Using UPET with PET-OMAD-S, we search for the biaxial strain in the (110) plane at which the volume per atom of GaCuS2 (I-42d) equals 17.76 Å³ to within 0.04 Å³. The settings open to us are limited to -3.6, -2.4, -1.2 and 0 %, so only these can be considered.

We start with 0 % and obtain 18.27 Å³. We know that stretching a crystal usually gives it more volume. With the current value too high, this points to -1.2 % as the next setting, and the run there gives 18.01 Å³. A linear estimate from the last two runs points to about -2.4 %. The nearest setting we can use is -2.4 %, and it gives 17.75 Å³. That lies close enough to the target of 17.76 Å³, and the search is complete after three runs.